For CdCu4HgSn2Te8 (Amm2), we search for the pressure that brings the volume per atom to 29.67 Å³, within 0.20 Å³. Each run uses PBEsol in VASP. The available runs use 0, 2, 4 and 8 GPa, and nothing lies in between.

The first run, at 2 GPa, gives 28.49 Å³.

At this point the value is too low. The next run uses 0 GPa, because pressure lowers the volume per atom, and it gives 29.54 Å³.

The result falls within the tolerance, which completes the search.